## Locating a crystal with a specified density of states near the Fermi level among crystals of space group Pmm2 that contain tin

This search aimed to find, among 8 crystals of space group Pmm2 that contain tin, one whose density of states near the Fermi level came within 0.01 states/eV per atom of 0.67 states/eV per atom. Each candidate was calculated in turn with rev-vdW-DF2 using CP2K. The volume per atom of each candidate was already known from earlier calculations and is listed below.

| candidate | volume per atom (Å³) |
|---|---|
| Ag6SnSb | 19.67 |
| SnGeSiC | 18.78 |
| Cd2Sn2Te3Se | 29.99 |
| Cu6SnSb | 15.14 |
| Ni5PdSn2 | 13.76 |
| Hg3SnTeS3 | 24.31 |
| SiSnC2 | 15.30 |
| Au6SnSb | 20.31 |

Among crystals of space group Pmm2 that contain tin, earlier results had shown that a larger volume per atom was mostly accompanied by a lower density of states near the Fermi level. I used this to choose the next candidate.

The search began with Cd2Sn2Te3Se, which gave 0.21 states/eV per atom.

The value fell short of the target, and Ni5PdSn2, whose volume per atom of 13.76 Å³ was smaller, was calculated next. It gave 0.67 states/eV per atom.

This crystal therefore matched the target of 0.67 states/eV per atom, and the search was complete after two runs.